This section determines the pressure at which the volume per atom of Si5SnPbC5 (P3m1) equals 13.477 Å³ to within 0.030 Å³, using rev-vdW-DF2 calculations in VASP. Only the settings 0, 1, 2 and 4 GPa are accessible to the calculations.

The initial run is made at 0 GPa and yields 13.672 Å³. The current value is too high. It is known that pressure lowers the volume per atom. The search therefore moves to 2 GPa, which yields 13.311 Å³.

Linear estimation from the last two results places the target near 1.1 GPa. The closest setting available is 1 GPa, where the value is 13.491 Å³. The result is within the tolerance, so the search is complete after three runs.